Among 11 films that contain silicon, the workflow seeks one with an ionisation energy within 0.100 eV of 4.545 eV, calculating the ionisation energy with PBE in VASP for one candidate at a time. All calculations use structures relaxed earlier with PBEsol. The table lists the band gap for each candidate, taken from earlier calculations.

```
candidate        crystal structure                    film  band gap (eV)
MgSiN2(110)                  I-42d                   8.1 Å            2.5
SrSiN2(010)                 P2_1/c                   7.3 Å            1.9
Si2N2O(010)                 Cmc2_1                   5.5 Å            2.7
SrAl2Si2(11-20)              P-3m1                   8.4 Å            0.4
HfSiO4(110)               I4_1/amd                   7.0 Å            4.3
Si3Ge2Sn(11-20)               P3m1         6.0 Å, H-capped            1.5
SiSn(010)                       Cm         8.4 Å, H-capped            1.0
Sr2Si(010)                    Pnma                  10.2 Å            0.2
BaAlSiH(11-20)                P3m1                  10.8 Å            0.5
CaAl2Si2(11-20)                  –  8 Å, Ca at the surface            0.4
SiGeN2O(001)                  P2_1                   9.6 Å            2.7
```

For films that contain silicon, the ionisation energy is mostly higher where the band gap is larger, according to earlier results. The next candidate is chosen on this basis.

First, Sr2Si(010) is calculated. Its ionisation energy is 2.620 eV. To raise the result, Si3Ge2Sn(11-20) is tried, with a larger band gap of 1.5 eV. It gives 4.713 eV. The last two results give a linear estimate of about 1.4 eV for the band gap, so SiSn(010), at 1.0 eV, is next. It gives 4.573 eV. This crystal is the one sought, and the search ends.